The task is to find which of 11 crystals of space group P3m1 has a minimum optical phonon frequency of 184 cm⁻¹, give or take 7 cm⁻¹. Each candidate is calculated in turn with PBEsol, using Quantum ESPRESSO. The starting point is the bulk modulus of each candidate, which earlier calculations have already supplied:

```
candidate   bulk modulus (GPa)
TiMoN                   247.55
Zn6Te3Se2S               58.08
TiZnN2                  215.39
ZrGeC2                  149.33
BeHgS2                   69.96
Hg6Te3Se2S               46.02
TiWC                    258.51
TaNbC                   254.61
AlBN2                   252.39
Cd6Te3Se2S               46.46
AlInAsP                  69.43
```

Among crystals of space group P3m1, a higher bulk modulus has mostly gone together with a higher minimum optical phonon frequency in earlier results, and the search makes use of this.

The first candidate is Hg6Te3Se2S, whose minimum optical phonon frequency comes out at 14 cm⁻¹.

The result is below the target. Turning to a crystal with a higher bulk modulus, we pick TiZnN2 (215.39 GPa) and get 75 cm⁻¹.

The last result lies below the target, which calls for a higher bulk modulus. The candidate TiWC, at 258.51 GPa, yields 187 cm⁻¹.

The target of 184 cm⁻¹ has now been reached closely enough, and this crystal ends the search after three runs.